### A wanted substitution energy among bromine-doped crystals

The search is among 11 bromine-doped crystals. The target is a substitution energy of 2.41 eV, within 0.20 eV. Calculations are made singly, with PBEsol in the unnamed plane-wave code.

The change in volume per atom of each candidate is known from earlier calculations. The values are listed below.

| candidate | crystal structure | defect | change in volume (%) |
|---|---|---|---|
| In2Cu2SeS3 | C2 | Br-doped, cell of 32 atoms | 2.592 |
| Ag2HgGeTe3S | Cm | Br-doped, cell of 32 atoms | 2.834 |
| PdTe | NiAs type | Br-doped, cell of 32 atoms | -0.180 |
| CdAg2SnSe2S2 | Fmm2 | Br-doped, cell of 32 atoms | 2.180 |
| LiNbO3 | R3c | Br-doped, cell of 40 atoms | 5.451 |
| InCuSe2 | I-42d | Br-doped, cell of 32 atoms | 1.690 |
| GeNi2O4 | spinel | Br-doped, cell of 28 atoms | 5.388 |
| Cr5P4I4 | P3m1 | Br-doped, cell of 26 atoms | -0.285 |
| CdGeP2 | I-42d | Br-doped, cell of 32 atoms | 1.816 |
| HfC | rock salt | Br-doped, cell of 32 atoms | 3.694 |
| Nb3Se4 | P6_3/m | Br-doped, cell of 42 atoms | 0.558 |

Among bromine-doped crystals, a larger change in volume per atom has mostly been found together with a higher substitution energy. The choice of candidates is guided by this.

First, Br-doped In2Cu2SeS3 is calculated. The result is 1.00 eV. Too low a value is found. Next comes Br-doped HfC, whose change in volume per atom is larger, at 3.694 %. The result is 2.43 eV. This crystal is accordingly the one looked for, and no further crystals are examined.